Goal: among 12 crystals that contain yttrium, find one whose band gap is 3.69 eV within 0.20 eV. Method: PW91 calculations in GPAW 26.7.0, one candidate after another.

From earlier calculations, the formation energy of every candidate is already known:

```
candidate	structure	formation energy (eV/atom)
YTe	NiAs type	-1.369
Na2YTe2F	Cmmm	-1.702
Y2AlGaO6	R-3	-3.014
YScAs2	P4/mmm	-1.462
YAlN2	P4/mmm	-1.058
YAuTe2	R3m	-0.770
YAlO3	P3m1	-3.065
Y2ZnCu	Heusler	-0.315
YAlO3	R-3c	-3.346
YScP2	P4/mmm	-1.585
Y2ScAlO6	P4/mmm	-3.174
YScAlN3	P3m1	-1.502
```

To decide which candidate to try, we use what is known about crystals that contain yttrium. Earlier results show that those with a higher formation energy mostly have a smaller band gap.

The first candidate is YScAlN3. Its band gap comes out as 0.41 eV. Too low. Following the rule of thumb, we pick YAlO3 (R-3c), with a lower formation energy of -3.346 eV/atom. The result is 5.11 eV. Linear estimate from the last two results: formation energy about -2.789 eV/atom. The nearest remaining candidate, Y2AlGaO6 at -3.014 eV/atom, gives 4.59 eV. The value exceeds the target, so a crystal with a higher formation energy comes next. For Na2YTe2F, with -1.702 eV/atom, the result is 0.95 eV. The search stops after four runs without a result. According to the results so far and the guiding rule, the formation energy of the wanted crystal should lie between -3.014 eV/atom and -1.702 eV/atom. No candidate left untried lies within this interval. The closest value came from Y2AlGaO6: 4.59 eV.